Calculations with PBEsol in VASP are carried out at several values of the biaxial strain in the (001) plane until the volume per atom of In2Si2O7 (C2/m) lies within 0.020 Å³ of 12.160 Å³. The settings open to calculation are restricted to -1, 0, +1 and +2 %.

The search begins at 0 %, which gives 12.054 Å³. The value so far is too low. Since stretching a crystal usually gives it more volume, the next setting is +1 %, which gives 12.161 Å³. This falls within the tolerance of the target, so the search ends.